# A screen of crystals that contain boron for a chosen effective hole mass

This search looks among 12 crystals that contain boron for one whose effective hole mass equals 0.36 mₑ, within 0.02 mₑ. Candidates are calculated one after the other with LDA in GPAW 26.7.0. The table below lists the band gap of each candidate, taken from earlier calculations.

```
candidate   structure  band gap (eV)
BN                R3m           3.92
Al2In3BAs6         Cm           0.30
GaBP2           P-6m2           0.68
GaBS2           P-6m2           1.06
AlB3P4          P-43m           0.80
B4AsP3             Cm           0.82
B2PN               Cm           1.04
GaBAsN          P-6m2           0.57
B4P3N              Cm           0.37
CuBTe2          I-42d           1.05
GaBAsP            R3m           0.50
Al3InB2N6        P3m1           1.12
```

Previous results for crystals that contain boron point to a common trend, in which candidates with a larger band gap mostly have a larger effective hole mass. This trend is used to pick the next candidate.

The first calculation is for GaBS2. Its effective hole mass comes out as 0.73 mₑ. To bring the value down, the next candidate should have a smaller band gap. The choice is Al2In3BAs6, at 0.30 eV, which gives 0.09 mₑ. From the last two points, a straight line predicts a band gap of roughly 0.62 eV. The nearest remaining crystal is GaBAsN, with 0.57 eV. It yields 0.20 mₑ. The last two results, joined by a straight line, meet the target at a band gap of about 0.96 eV. Of the remaining crystals, B2PN (1.04 eV) is closest. It gives 0.47 mₑ. By a straight line through the two latest results, the target lies near a band gap of 0.85 eV. So next is B4AsP3, at 0.82 eV: 0.36 mₑ. This crystal is the one that was looked for, so the search ends here.